Among 9 crystals of two elements, one is sought whose maximum zone-centre phonon frequency without LO shift lies within 10.0 cm⁻¹ of 239.0 cm⁻¹. Candidates are calculated one after the other, using PET-OMAD-S in UPET.

For all candidates, the mean atomic mass is known in advance. It is listed here.

| candidate | structure | mean atomic mass (u) |
|---|---|---|
| WP2 | Cmc2_1 | 81.93 |
| Al2Pd | antifluorite | 53.46 |
| Mg2Si | antifluorite | 25.56 |
| Si13Ge | R3 | 31.27 |
| Si3C | R-3m | 24.07 |
| SiSe2 | P4_12_12 | 62.01 |
| TiW | Cmmm | 115.85 |
| Sc3In | Cu3Au type | 62.42 |
| NbCo3 | Cu3Au type | 67.43 |

The choice is guided by earlier results for crystals of two elements. In these, a higher mean atomic mass mostly comes with a lower maximum zone-centre phonon frequency without LO shift. First candidate: Mg2Si, with a maximum zone-centre phonon frequency without LO shift of 278.7 cm⁻¹. The result is above the target. The next candidate should have a higher mean atomic mass. Si13Ge, at 31.27 u, gives 501.2 cm⁻¹. Si13Ge did not behave as the rule of thumb expects. Its result went further from the target. So the mean atomic mass alone does not decide. We're over the target, so the next candidate should have a higher mean atomic mass. WP2 has 81.93 u, and it comes out at 520.3 cm⁻¹. The result for WP2 moved away from the target, against the rule of thumb. The mean atomic mass is not all that counts. To bring the value down, I chose TiW, with a higher mean atomic mass of 115.85 u, and it gave 234.6 cm⁻¹. The search ends with this crystal, after four runs. Its result is within the tolerance.